We want the share of W replaced by Fe at which the volume per atom of W (bcc) comes to 11.5 Å³, give or take 0.2 Å³. Calculations with SevenNet-l3i5 in SevenNet should tell us. Keep in mind that the calculations can only be done at 0, 25, 50, 75 and 100 %.

The first run, at 50 %, gives 13.1 Å³. That is too high, and one run does not show which way to move, so the second run goes at 100 %. It gives 11.5 Å³. Good enough: it is inside the tolerance band around 11.5 Å³, so no further runs are needed.